Aim: among 11 crystals that contain tellurium, find one with a mean nearest-neighbour distance of 2.476 Å (tolerance 0.010 Å). Each candidate is calculated in turn with LDA, using CP2K.

The mean atomic mass of each candidate is already known:

\begin{tabular}{lrr}
\hline
candidate & structure & mean atomic mass (u) \\
\hline
Sb4Te2Se3S & Pm & 101.12 \\
Al2TeSe & R3m & 65.13 \\
TlFe3Te3 & P6\_3/m & 107.82 \\
AlSiTe & R-3m & 60.89 \\
Sb4Te3S3 & C2/m & 96.60 \\
Bi2Sb2Te2Se3S & Pm & 118.57 \\
GeSb2Te3Se & Cm & 111.13 \\
Sn2TeSe2S & P3m1 & 92.50 \\
Sc6TiTe2 & P-62m & 63.64 \\
InTe & Pnnm & 121.21 \\
Mo4Te3 & R-3m & 109.51 \\
\hline
\end{tabular}

For crystals that contain tellurium, a higher mean atomic mass has mostly gone with a larger mean nearest-neighbour distance in earlier results. This guides the choice here. Run 1: Sn2TeSe2S, with a mean nearest-neighbour distance of 2.752 Å. Since the last result is too high, tried AlSiTe (a lower mean atomic mass, 60.89 u) and got 2.477 Å. This is the crystal sought (target 2.476 Å). Search stopped after two runs.